The question here is which biaxial strain in the (001) plane brings the density of Re2MoO9 (P4/mmm) to 6.235 g/cm³, with a tolerance of 0.020 g/cm³. The runs were done with PET-MAD-S 1.6 in UPET 0.3.1. We can run the calculations at -1.2, 0, +1.2 and +2.4 %, and at no other settings.

We start at −1.2 % and obtain 6.513 g/cm³.

So far the result is too high, and stretching a crystal usually lowers its density. That points to +1.2 % as the next setting. It gives 6.239 g/cm³. This result is close enough to 6.235 g/cm³, so we stop here.